### The strain along [0001] under uniaxial stress at which SrCaCu2Sb2 (P-3m1) attains a given transverse strain

The strain along [0001] under uniaxial stress is sought at which SrCaCu2Sb2 (P-3m1) has a transverse strain of -0.22 %, within 0.03 %, using calculations with PET-OMat-S in UPET 0.3.1. Runs could be performed at -2, -1, +1 and +2 % and at no other settings.

At +2 %, the first run yields -0.29 %. The value so far is too low. Since a crystal that is stretched in one direction usually shrinks across it, the next setting is +1 %, which gives -0.14 %. The target of -0.22 % lies between the results for the neighbouring settings +1 % and +2 %, yet neither comes within the tolerance. The closer is +2 %, with -0.29 %, and a straight line between the two results reaches the target at about +1.5 %.